Which strain along [0001] under uniaxial stress gives ZrGe2N4 (R3m) the minimum direct gap we want?

Using rSCAN in VASP 6.6.1, we search for the strain along [0001] under uniaxial stress at which the minimum direct gap of ZrGe2N4 (R3m) equals 1.415 eV within 0.020 eV. Before these calculations, all structures were relaxed with PBEsol. In this exercise, calculations are limited to -1.5, 0, +1.5 and +3 %.

The calculation at +3 % comes out at 1.109 eV. With +1.5 %, the next run gives 1.191 eV. This is the only direction left, because the first run used the last setting at one end of the range and its value was too low. Fitting a straight line through the last two runs gives about −2.6 % for the target. The next run is therefore at −1.5 %, the nearest available setting, and gives 1.427 eV. The result is within the tolerance, and the search is finished after three runs.